The question is which of 12 crystals that contain potassium has a Debye temperature of 149 K, within 7 K. The Debye temperature is calculated for one candidate at a time with PET-OMAD-S in UPET 0.3.1.

The table below gives the known mean atomic mass of every candidate.

| candidate | structure | mean atomic mass (u) |
|---|---|---|
| Cs3KI2Cl2 | I4/mmm | 95.32 |
| CsK5S6 | Amm2 | 43.40 |
| KHgBr3 | cubic perovskite | 95.88 |
| KO | P6_3/mmc | 27.55 |
| K2Bi4S7 | C2/c | 87.58 |
| KMgBi | P4/nmm | 90.79 |
| KLaAl2As2 | Pm | 63.64 |
| K3NaIn4Te8 | P422 | 101.27 |
| K2SeBr6 | Fm-3m | 70.73 |
| KNaHgTe2 | P-4m2 | 103.58 |
| K6ZnCdH10 | I-42m | 23.47 |
| KMgH3 | cubic perovskite | 13.29 |

For crystals that contain potassium, previous calculations indicate that the Debye temperature is mostly lower where the mean atomic mass is higher. The candidates are selected on this basis.

Starting with KHgBr3, one obtains 135 K.

This is too low, so a crystal with a lower mean atomic mass is taken next: Cs3KI2Cl2, with a mean atomic mass of 95.32 u. It gives 120 K.

The rule of thumb fails for Cs3KI2Cl2, whose result moved away from the target. Factors other than the mean atomic mass evidently contribute, and further candidates are examined. Since the value is too low, the search moves to a lower mean atomic mass and takes K2Bi4S7 (87.58 u), which yields 138 K.

Too low a result calls for a lower mean atomic mass. The candidate K2SeBr6, at 70.73 u, gives 142 K.

This is the crystal that was looked for, and the search stops here.